Calculations with r2SCAN in VASP 6.6.1 are used to determine the biaxial strain in the (001) plane at which the minimum direct gap of LaTaPb2O6 (C2/m) equals 2.422 eV, within 0.002 eV. Calculations are available only at the following settings: -2.4, -1.2, 0, +1.2 and +2.4 %.

The search starts at 0 %, with a result of 2.404 eV. The value is too low. One run does not indicate the direction, so a second run follows at +2.4 %, giving 2.333 eV. Moving in the opposite direction, the next run at −2.4 % gives 2.427 eV, as the previous step led away from the target.

With the target between the results at −2.4 % and 0 %, −1.2 % is chosen next. The result is 2.423 eV. This lies within the tolerance of the target value, and the search ends here. An interpolation between runs places exactly 2.422 eV at about −1.14 %.